### Which of the films that contain carbon has the required work function?

The task is to find, among 9 films that contain carbon, a crystal whose work function is 4.2 eV within 0.1 eV. Each candidate is calculated in turn with PBEsol, using GPAW 26.7.0.

The table below gives the mean nearest-neighbour distance of each candidate, taken from earlier calculations.

```json
[
  {"candidate": "TaNb2C3(001)", "crystal structure": "I4/mmm", "film": "13.4 Å", "mean nearest-neighbour distance (Å)": 2.164},
  {"candidate": "AlInCO(11-20)", "crystal structure": "P3m1", "film": "8.5 Å", "mean nearest-neighbour distance (Å)": 1.940},
  {"candidate": "Mo2C(010)", "crystal structure": "Pbcn", "film": "12.0 Å", "mean nearest-neighbour distance (Å)": 2.069},
  {"candidate": "Si2GeSnC2(010)", "crystal structure": "Cm", "film": "5.1 Å", "mean nearest-neighbour distance (Å)": 1.986},
  {"candidate": "ZrHfC2(11-20)", "crystal structure": "R-3m", "film": "6.6 Å", "mean nearest-neighbour distance (Å)": 2.164},
  {"candidate": "Si4Ge2SnC3(11-20)", "crystal structure": "P3m1", "film": "5.2 Å", "mean nearest-neighbour distance (Å)": 1.980},
  {"candidate": "CuRuBC(010)", "crystal structure": "Amm2", "film": "7.0 Å", "mean nearest-neighbour distance (Å)": 1.843},
  {"candidate": "VGaC2(11-20)", "crystal structure": "P6_3mc", "film": "4.9 Å", "mean nearest-neighbour distance (Å)": 1.865},
  {"candidate": "WC(001)", "crystal structure": "Cmcm", "film": "8.9 Å", "mean nearest-neighbour distance (Å)": 2.047}
]
```

We are guided by earlier results for films that contain carbon: within this group, a larger mean nearest-neighbour distance mostly goes with a smaller work function.

Take Si2GeSnC2(010) first. Its calculated work function is 5.0 eV.

To bring the value down, we move to TaNb2C3(001), whose mean nearest-neighbour distance of 2.164 Å is larger. Its result is 3.6 eV.

A linear estimate from the last two results points to a mean nearest-neighbour distance of roughly 2.088 Å. Among those not yet tried, Mo2C(010) lies nearest with 2.069 Å, and we obtain 4.2 eV.

This crystal is therefore the one we wanted, found after three runs.